Search among crystals that contain gallium for a wanted band gap

We searched 15 crystals that contain gallium for one with a band gap of 3.658 eV, within 0.100 eV, calculating the band gap of each candidate in turn with WC in GPAW 26.7.0. Structural relaxation had been carried out earlier with PBEsol, and the relaxed structures were used as given. The known mean atomic mass of each candidate is given below.

```
candidate            mean atomic mass (u)
Ga2AgAsSeS (C222_1)                    72
AlGa2InP4 (I-42m)                      51
Ga2InSb2P (Imm2)                       88
AlGa2N3 (I-4m2)                        35
AlGa5N6 (R3)                           38
AlGaS3 (Cm)                            39
AlGa3In2P6 (P3m1)                      54
ScAlGa2O6 (R3)                         31
GaInCu2O4 (P-3m1)                      47
AlGaO3 (Cm)                            29
Ta3ZnGa (Cmmm)                        136
AlGa2InSb3P (P1)                       85
GaInP2 (P-4m2)                         62
GaCl2 (Pnna)                           47
AlGaCu2O4 (P-3m1)                      36
```

Among crystals that contain gallium, earlier results indicated that the band gap was mostly smaller where the mean atomic mass was higher. The search was guided by this. GaInP2 was taken first, and its band gap came out at 0.937 eV. The value fell short of the target, so the search turned to a crystal with a lower mean atomic mass, ScAlGa2O6 at 31 u. The result was 3.623 eV. This was the crystal in question, found after two runs.